For GdCoAgB2 (I-4m2), the pressure is sought at which the density equals 9.586 g/cm³ to within 0.040 g/cm³. The calculations employ PBEsol and were run in VASP. Calculations can be carried out only at the following settings: 0, 4, 8, 12 and 16 GPa.

The initial run was made at 16 GPa and produced 9.946 g/cm³. Because pressure raises the density, a value that is too high indicates which side of the range to pursue. The run at 12 GPa was chosen on that basis and yields 9.768 g/cm³. A straight line through the last two runs reaches the target at about 7.9 GPa. The nearest available setting is 8 GPa, which gave 9.581 g/cm³. The target of 9.586 g/cm³ is thus reached at 8 GPa, where the value is 9.581 g/cm³.

The runs described above are listed below in the order in which they were carried out.

| pressure (GPa) | density (g/cm³) |
|---|---|
| 16 | 9.946 |
| 12 | 9.768 |
| 8 | 9.581 |